Search over biaxial strain in the (100) plane for a target density in ScBiO3 (Cc)

For ScBiO3 (Cc), we vary the biaxial strain in the (100) plane until the density matches 7.55 g/cm³ within 0.02 g/cm³. All runs use PBEsol in VASP. The available settings are limited to -3.6, -2.4, -1.2 and 0 %.

The first run, at 0 %, gives 7.42 g/cm³.

We know that stretching a crystal usually lowers its density. As the present value is too low, the search continues with -1.2 % and obtains 7.55 g/cm³.

This lies within the tolerance of the target, and the search ends here.